Search among crystals of space group I-42d for a wanted band gap

Calculations with SCAN in GPAW 26.7.0 were run one candidate at a time to find which of 9 crystals of space group I-42d had a band gap of 3.438 eV, within 0.100 eV. The calculations started from crystal structures that had been relaxed with r2SCAN. For all candidates, the mean atomic mass was available in advance, as listed in the following table.

| candidate | mean atomic mass (u) |
|---|---|
| Cu2TeS | 72 |
| Hg2TeS | 140 |
| InAgS2 | 72 |
| GaAgTe2 | 108 |
| GaAlN2 | 31 |
| GaCuSe2 | 73 |
| GaAuTe2 | 130 |
| Mg2TeS | 52 |
| AlAuTe2 | 120 |

Among crystals of space group I-42d, earlier results indicated that the band gap was mostly smaller where the mean atomic mass was higher. The search was guided by this.

We started with InAgS2, which gave 0.702 eV.

The result was below the target, and we moved to a lower mean atomic mass with GaAlN2 (31 u), which gave 3.494 eV.

With this result close enough to 3.438 eV, the search among the crystals was complete.